**Searching crystals of space group P4/nmm for a crystal with a given minimum optical phonon frequency**

Our aim is a crystal with a minimum optical phonon frequency of 109 cm⁻¹, within 4 cm⁻¹, among 16 crystals of space group P4/nmm. We calculate candidates one after the other with PET-OMat-S in UPET. The table shows the bulk modulus of every candidate, taken from earlier calculations.

| candidate | bulk modulus (GPa) |
|---|---|
| LiScCoH5 | 53.14 |
| NaGdInHg | 37.99 |
| TaNbN | 248.23 |
| LiScC2 | 98.43 |
| TiTaCu | 140.41 |
| NaAgSe | 35.26 |
| TaRh | 205.66 |
| KNaTe | 16.29 |
| LaMgBN | 89.43 |
| RuWN | 324.96 |
| WSiGe | 176.84 |
| NaPbSb | 21.31 |
| LaVBN | 134.39 |
| MgScBiSb | 49.54 |
| YMnC | 102.52 |
| CoAg2Sn | 93.16 |

Earlier results for crystals of space group P4/nmm show that those with a higher bulk modulus mostly have a higher minimum optical phonon frequency, and this guides the choice.

We start with NaPbSb, which gives 36 cm⁻¹.

Too low. We therefore turn to TaRh, whose bulk modulus is higher at 205.66 GPa, and obtain 110 cm⁻¹.

With this result the crystal matches 109 cm⁻¹, and the search stops after two runs.